**Screening crystals of space group R-3m that contain bismuth for a target density of states near the Fermi level**

Among 10 crystals of space group R-3m that contain bismuth, one with a density of states near the Fermi level of 0.44 states/eV per atom within 0.01 states/eV per atom is sought. PBE calculations in FLEUR MaX-R8.1, one candidate at a time. Candidates and their known mean atomic mass:

```
candidate,mean atomic mass (u)
GaInBi2,150.6
Zn6GaBi,83.9
Mg2BiBr,84.4
GaPb6Bi,190.2
LaNdBi2,175.3
In5Bi,130.5
BaAu4Bi2,191.9
GaCd6Bi,119.1
AlInBi2,139.9
Sn5Bi,133.8
```

Among crystals of space group R-3m that contain bismuth, those with a higher mean atomic mass have mostly had a higher density of states near the Fermi level in earlier results, which guides the search. For AlInBi2, the first candidate, density of states near the Fermi level is 0.61 states/eV per atom. The result is too high, which points to a lower mean atomic mass. The next candidate is therefore In5Bi, with a mean atomic mass of 130.5 u, and it gives 0.32 states/eV per atom. Linear estimate: mean atomic mass of about 134.4 u. Closest remaining candidate Sn5Bi (133.8 u) gives 0.44 states/eV per atom. Close enough to 0.44 states/eV per atom, so this is the crystal sought.